## Finding the share of In replaced by Al that gives GaIn3TeSe3 (Cm) a chosen density

For GaIn3TeSe3 (Cm), the density depends on share of In replaced by Al. Which value gives 4.160 g/cm³, within 0.070 g/cm³? PBE+D3(BJ) calculations in the unnamed code decide. The choice of settings is fixed. Calculations can be done at 0, 33.3, 66.7 and 100 %, and at no other values.

We start at 33.3 %. The result is 5.085 g/cm³.

Too high, then. With one run, the direction is not yet clear. We try 0 % next and get 5.467 g/cm³.

The change went the wrong way. So the next run is at 100 %. The result is 4.118 g/cm³.

Close enough. The target of 4.160 g/cm³ is reached, and the search ends after three runs.